The task is to find the share of Si replaced by Sn that brings the lattice parameter a of Si3Ge3N8 (Pm) to 8.2404 Å, within 0.0300 Å, with PBEsol calculations in the unnamed code. No settings other than 0, 33.3, 66.7 and 100 % were accessible to the calculations.

A first calculation at 33.3 % gives 7.9835 Å. Since the value is too low and one run leaves the direction open, the next run is at 0 %, giving 7.8152 Å. Since the last step went the wrong way, the search turns to 66.7 %, which gives 8.2538 Å. This lies within the tolerance, and the search ends after three runs.